Calculations with PBEsol in VASP show at which biaxial strain in the (001) plane the density of NiGe (Pnma) comes to 8.49 g/cm³, within 0.01 g/cm³. Only the settings -3, -2, -1 and 0 % are available for runs.

First, a run at 0 %. It gives 8.31 g/cm³. The current result is too low. Because stretching a crystal usually lowers its density, the search turned to -2 %, which gave 8.43 g/cm³. The last two runs define a straight line. It meets the target near -3.0 %. The nearest setting we can use is -3 %, which gives 8.49 g/cm³. This matches the target within the tolerance, so the search ends after three runs.

The runs are collected below in the order in which they were done.

```
strain (%)  density (g/cm³)
0                      8.31
-2                     8.43
-3                     8.49
```